**The pressure that gives GeSiC2 (R3m) a chosen lattice parameter c**

The search varies the pressure until the lattice parameter c of GeSiC2 (R3m) matches 21.726 Å within 0.300 Å, using PET-MAD-S 1.6+D3(BJ) in UPET. Only the settings 0, 1, 2 and 4 GPa are available for this search.

The first run, at 0 GPa, gives 22.637 Å. The current value is too high. It is known that pressure usually shortens the lattice parameters. This points the search to 1 GPa, and the run there gives 21.517 Å. With this result inside the tolerance, the search concludes after two runs.